**The transverse speed of sound of crystals that contain lanthanum compared with a target value**

The task is to find, among 12 crystals that contain lanthanum, one with a transverse speed of sound of 3.4 km/s, to within 0.1 km/s. Each candidate is calculated separately with SevenNet-l3i5 in SevenNet. Before the search begins, the mean atomic mass is already available for every candidate, as shown below.

```
candidate,structure,mean atomic mass (u)
La4Se3SO4,Cm,74.1
La2ZrPbO6,R-3,67.2
LaScTiAlO6,R3,35.5
LaLuAl2O6,Fm-3m,46.4
NaLaZr2O6,P4/mmm,44.0
RbLaRu2O6,P4/mmm,52.3
KLaNb2O6,P4/mmm,46.0
KLaHf2O6,P4/mmm,63.1
LaAlSe3,cubic perovskite,80.6
LaYAl2O6,Fm-3m,37.8
LaS,rock salt,85.5
La2SnPbO6,R-3,70.0
```

To choose among the candidates, we use what earlier results for crystals that contain lanthanum show: a higher mean atomic mass mostly comes with a lower transverse speed of sound.

The search starts with LaS, which gives 2.3 km/s. The result falls short, and the next choice is KLaHf2O6, whose mean atomic mass of 63.1 u is lower. It yields 3.4 km/s. This crystal meets the target of 3.4 km/s, and the search stops after two runs.